Task: determine the pressure for which the lattice parameter a of Na3In (I4/mmm) equals 4.465 Å to within 0.020 Å, using PBEsol calculations in GPAW. Restrict the search to 0, 2, 4 and 6 GPa, since these are the only settings at which runs can be carried out.

A first calculation at 0 GPa yields 4.822 Å.

At present the value is too high. It is known that pressure usually shortens the lattice parameters, so the search moves to 4 GPa. This gives 4.541 Å.

A straight line through the last two runs reaches the target at about 5.1 GPa. The nearest available setting is 6 GPa, which gives 4.452 Å.

That is close enough to the target, so we stop here.